At which biaxial strain in its plane does the film height of Bi2Te2Se (single layer) come to 7.15 Å, within 0.01 Å? Calculations with PBEsol, run in GPAW 26.7.0, are used to answer this. Runs are restricted to the settings -0.8, 0, +0.8 and +1.6 %.

First, 0 % is tried, giving 7.21 Å. This is too high. With one run, the direction is not yet known, so a second run is made at −0.8 %, giving 7.27 Å. A straight line through the last two runs reaches the target at about +0.80 %. The nearest available setting, +0.8 %, gives 7.14 Å. The target of 7.15 Å is met within the tolerance. The search is complete after three runs.